This brief looks among 13 crystals that contain yttrium for one with a band gap on the k-point mesh of 2.39 eV, with a tolerance of 0.10 eV. Runs use PBE+U in VASP, one candidate at a time. Zero stands for any gap under 0.1 eV.

Earlier calculations give the formation energy of each candidate:

```
candidate            formation energy (eV/atom)
BaYV2O6 (P-1)                            -3.050
YCr3Co4O12 (Im-3)                        -1.850
GdY3Fe4O12 (Pm)                          -2.877
YMnWO6 (C2/c)                            -2.704
Ca2YFe3O8 (P4/mmm)                       -2.561
Y2CoO4 (Cmce)                            -3.091
YCoWO6 (P-31c)                           -2.503
Li3YV4O12 (P1)                           -2.605
Ba2Y2Fe4O11 (Cmmm)                       -2.577
Y3VPbO8 (Cmcm)                           -3.221
Eu2YMg6Ni9 (P6/mmm)                      -0.153
Gd3Y2Zn2 (P6_3/mmc)                      -0.120
Ba6Y2Co4O15 (C2)                         -2.653
```

Guide for the choice: in earlier results for crystals that contain yttrium, crystals with a higher formation energy have mostly had a smaller band gap on the k-point mesh.

I start with BaYV2O6, which gives 1.12 eV. The result is below the target. Next is Y3VPbO8, whose formation energy is lower at -3.221 eV/atom. It gives 2.42 eV. This meets the target: Y3VPbO8, with 2.42 eV. I needed two runs.